**Search over pressure for the lattice parameter c of GeC (P3m1)**

For GeC (P3m1), the pressure giving a lattice parameter c of 12.99 Å, within 0.02 Å, was sought. The runs used GFN1-xTB in tblite. Runs were available for 0, 5, 10 and 20 GPa, and only for these.

A first run was made at 10 GPa. It gave 13.18 Å.

The value so far was too high. Because pressure usually shortens the lattice parameters, the next run used 20 GPa, which gave 12.99 Å. The search ended here, since the result was within the tolerance.